Which biaxial strain in the (0001) plane brings the volume per atom of FeCo6 (R-3m) to 11.23 Å³, within 0.02 Å³? Calculations with PET-OMat-S, done in UPET, settle this. The choice of setting is limited to -0.75, 0, +0.75 and +1.5 %.

Start at −0.75 %. The run gives 10.86 Å³. The value so far is too low. Since stretching a crystal usually gives it more volume, the next setting is +0.75 %. It gives 11.11 Å³. A straight line through the last two runs reaches the target at about +1.47 %. The nearest available setting is +1.5 %. It gives 11.23 Å³. This is close enough. The search stops.